The question addressed here is which biaxial strain in the (001) plane gives NbTl6AsSe8 (P-43m) a minimum direct gap of 1.029 eV, to within 0.020 eV. Runs are carried out with PBE in GPAW. It should be borne in mind that the workflow permits runs at -3, -2, -1 and 0 % alone.

Run one is made at 0 % and gives 1.131 eV. The first run was made at one end of the range of settings, and its value came out too high. Only settings on one side of it therefore remain, so −2 % was run next, giving 0.925 eV. On a linear estimate from the two most recent runs, the target lies near −1.0 %. A run at −1 %, the nearest available setting, gives 1.030 eV. This is within tolerance of the target, so the search ends here.